Which of 14 crystals of three elements has a minimum direct gap of 3.28 eV, within 0.20 eV? The minimum direct gap is calculated for one candidate at a time, with r2SCAN+rVV10 in VASP. Structures come from an earlier relaxation with PBEsol.

The table lists the mean atomic mass of all candidates, known beforehand.

```json
[
  {"candidate": "ScAl3O6", "structure": "R-3", "mean atomic mass (u)": 22.19},
  {"candidate": "ZrHfO4", "structure": "P-4m2", "mean atomic mass (u)": 55.62},
  {"candidate": "AlInO3", "structure": "C2/m", "mean atomic mass (u)": 37.96},
  {"candidate": "ZrSi3C4", "structure": "R3m", "mean atomic mass (u)": 27.94},
  {"candidate": "GaIn3O6", "structure": "R3", "mean atomic mass (u)": 51.02},
  {"candidate": "Tl2BrF", "structure": "P4/mmm", "mean atomic mass (u)": 126.92},
  {"candidate": "AlInO3", "structure": "R3c", "mean atomic mass (u)": 37.96},
  {"candidate": "CsMnSb", "structure": "P4/nmm", "mean atomic mass (u)": 103.20},
  {"candidate": "RbInTe2", "structure": "I4/mcm", "mean atomic mass (u)": 113.87},
  {"candidate": "LaScO3", "structure": "cubic perovskite", "mean atomic mass (u)": 46.37},
  {"candidate": "Zr2HfO6", "structure": "C2", "mean atomic mass (u)": 50.77},
  {"candidate": "KMgSb", "structure": "P6_3mc", "mean atomic mass (u)": 61.72},
  {"candidate": "Al3SbAs2", "structure": "Imm2", "mean atomic mass (u)": 58.76},
  {"candidate": "Mg2SbBr", "structure": "P-6m2", "mean atomic mass (u)": 62.57}
]
```

For crystals of three elements, earlier results link mean atomic mass and minimum direct gap. A higher mean atomic mass mostly means a smaller minimum direct gap. The next candidate is chosen on that basis. Candidate 1 is RbInTe2. The calculated minimum direct gap is 1.67 eV. That is too low. Next comes a crystal with a lower mean atomic mass: Mg2SbBr, at 62.57 u. It gives 0.61 eV. Mg2SbBr went the wrong way. So the mean atomic mass alone does not decide the result. The search continues. Since the result is below the target, a crystal with a lower mean atomic mass is chosen next. This is ScAl3O6, whose mean atomic mass is 22.19 u, and its result is 5.81 eV. The value is too high, so the search moves to a higher mean atomic mass. Al3SbAs2 has 58.76 u, and its result is 1.32 eV. Linear estimate: mean atomic mass about 42.80 u. Closest left: LaScO3, at 46.37 u. Value: 3.24 eV. This is the crystal the search was for. The search ends.